One candidate at a time, the bulk modulus of 14 crystals that contain carbon is calculated with PET-OMAD-S in UPET until one lies within 7.0 GPa of 198.3 GPa.

The table below lists the formation energy for each candidate, taken from earlier calculations.

```
candidate,formation energy (eV/atom)
Ti2WMoCN (Pmm2),-0.7100
Nb4CN3 (R-3m),-1.0778
Sb4C3 (R-3m),1.1702
Zr3VC4 (Cmmm),-0.7596
YRh3C (Pm-3m),-0.5362
Zr3Hf3Al6C10 (P3m1),-0.6129
TiSiC2 (P6_3mc),-0.0933
W2C (CdI2 type),-0.0101
HfSiGeC (P3m1),-0.0942
TaSi3C4 (Cm),0.3151
Hf2Nb2CN3 (P4mm),-1.4371
Hf3VC2N2 (R3m),-1.3148
Zr3CN (R3m),-1.2224
SiGe3C2 (P6_3/mmc),0.8556
```

Earlier results for crystals that contain carbon show that those with a higher formation energy mostly have a lower bulk modulus, and this guides the choice.

Starting with Hf3VC2N2, the calculation gives 247.3 GPa. The value lies above the target, so the search turns to a higher formation energy and takes Zr3VC4, at -0.7596 eV/atom. This gives 233.6 GPa. Drawing a straight line through the two latest results gives a formation energy of about 0.6710 eV/atom. Among the remaining crystals, SiGe3C2 (0.8556 eV/atom) is nearest, with a result of 99.1 GPa. The last two results, joined by a straight line, point to a formation energy near -0.3357 eV/atom. Next is YRh3C, whose formation energy of -0.5362 eV/atom is closest, and it gives 205.2 GPa. This crystal is the one the search was looking for, found after four runs.